The question was which of 12 crystals of two elements had a minimum direct gap of 1.182 eV, within 0.200 eV. We calculated the minimum direct gap one candidate at a time, with HSE06 in VASP 6.6.1. The geometries came from an earlier relaxation with rev-vdW-DF2.

The mean atomic mass was already known for every candidate. It is listed below.

| candidate | structure | mean atomic mass (u) |
|---|---|---|
| GeF2 | P2_12_12_1 | 36.9 |
| SnS2 | P6_3mc | 60.9 |
| CdS | NiAs type | 72.2 |
| GeH4 | P2_12_12_1 | 15.3 |
| BN | P-6m2 | 12.4 |
| WS2 | P6_3/mmc | 82.7 |
| MoSe2 | P6_3/mmc | 84.6 |
| SnS | P4/nmm | 75.4 |
| SrO | P4/nmm | 51.8 |
| BN | R3m | 12.4 |
| GeH4 | C2/c | 15.3 |
| PbTe | rock salt | 167.4 |

For crystals of two elements, earlier data linked mean atomic mass and minimum direct gap. A higher mean atomic mass mostly came with a smaller minimum direct gap. That guided which candidate we tried.

1. We started with WS2. It gave 2.289 eV.
2. Above the target. A crystal with a higher mean atomic mass was needed. We took MoSe2 (84.6 u), which gave 1.879 eV.
3. Too high. The next candidate needed a higher mean atomic mass. PbTe had 167.4 u and gave 1.183 eV.

This crystal met the target of 1.182 eV. The search ended.